# Setting the strain normal to the plane of TiMoN2O2 (C2/m) by varying the biaxial strain in the (010) plane

We determine the biaxial strain in the (010) plane at which TiMoN2O2 (C2/m) has a strain normal to the plane of 0.6 %. The tolerance is 0.1 %. Calculations use PBEsol as implemented in VASP 6.6.1. Calculations are available only at -1, -0.5, +0.5 and +1 %.

The first run, at -0.5 %, gives 0.3 %. The current result is too low. It is known that a crystal that is stretched in a plane usually gets thinner across it. This points to -1 %, which yields 0.6 %. The target is met at -1 %, with 0.6 %. The search used two runs in total.